### Choice of a crystal among crystals of space group Imm2 that contain arsenic by bulk modulus

Which of 13 crystals of space group Imm2 that contain arsenic has a bulk modulus of 60.0 GPa, within 1.0 GPa? The bulk modulus is calculated with PBEsol in GPAW 26.7.0, one candidate at a time. The following table lists the volume per atom for every candidate, taken from earlier calculations.

```
candidate	volume per atom (Å³)
In5Sb2As3	30.410
Al2GaAs3	22.992
Al2InSbAs2	26.352
Al5As4P	22.448
InB2Sb2As	20.565
GaIn2Sb2As	30.166
In5SbAs4	29.218
Al3Sb2As	26.921
AlB2As3	16.401
Al2BSbAs2	21.231
AlIn2As2P	25.230
In3SbAsP	29.038
Al2InSb2As	28.588
```

Earlier results for crystals of space group Imm2 that contain arsenic show that those with a larger volume per atom mostly have a lower bulk modulus. This guides the choice among the candidates.

The first candidate is Al2BSbAs2, with a bulk modulus of 80.1 GPa.

This is too high, so the next candidate has a larger volume per atom: Al2InSbAs2, at 26.352 Å³. It gives 60.6 GPa.

This is the crystal that was looked for, and the search stops here.